The band gap of HfTiSi2C4 (P3m1) should come to 0.885 eV, within 0.009 eV. I search over the biaxial strain in the (0001) plane, with vdW-DF-cx in VASP. I can only run the calculation at -3, -1.5, 0, +1.5 and +3 %.

Starting point 0 %. Result: 0.957 eV. Above the target. To find the direction, I add a run at -3 %. It gives 0.858 eV.

A straight line through the last two runs reaches the target at about -2.2 %. The nearest setting available is -1.5 %, which gives 0.904 eV. The search ends without a match. -3 % and -1.5 % are neighbouring settings whose results bracket 0.885 eV, yet both miss the tolerance. I keep -1.5 % as the closest, at 0.904 eV. Interpolating linearly, 0.885 eV would be reached at about -2.1 %.